Longitudinal speed of sound of ZrGeO4 (I4_1/a) as a function of pressure

Target: a longitudinal speed of sound of 7.87 km/s ± 0.03 km/s for ZrGeO4 (I4_1/a). Setting varied: pressure. Method: PET-OMAD-S in UPET. Runs are available only at 0, 5, 10 and 15 GPa.

The search starts at 0 GPa, where the value is 7.45 km/s.

A run at one limit of the range gave a value that is too low. The search can only move inward from there. Next comes 10 GPa, with a result of 7.86 km/s.

This meets the target of 7.87 km/s within the allowed deviation. No further runs are needed.